A value of the thickness of a film with (110) faces is sought for which GaAs (zinc blende) has a band gap of 1.25 eV, within 0.04 eV. The band gap is calculated with HSE06@PBE using GPAW 26.7.0. All crystal structures had first been relaxed with PBE before the values were calculated. Only the settings 4.1, 8.1, 12.2 and 16.3 Å can be used for runs.

Starting at 12.2 Å, the calculation yields 1.41 eV. The value is above the target, and the direction of change is not yet known, so 8.1 Å is tried next. It gives 1.67 eV. Since the last step increased the distance to the target, the search is turned to 16.3 Å, where 1.26 eV is obtained. Agreement with the target within the tolerance is reached, and the search is closed, three runs having been made.